The question here is which share of Cd replaced by Zn brings the lattice parameter a of Cd3Se2S (R3) to 6.85 Å within 0.02 Å, and we address it with Stillinger-Weber in LAMMPS. Only the settings 0, 16.7, 66.7, 83.3 and 100 % were available for the calculations, and any answer must be drawn from them.

At 66.7 %, the initial run gives 7.00 Å.

This is too high, and a single run does not show which way to go, so a second run is made at 83.3 %. It gives 6.92 Å.

A straight line through the last two runs reaches the target at about 98 %. The nearest available setting is 100 %, which gives 6.84 Å.

The result falls within the tolerance, which ends the search after three runs.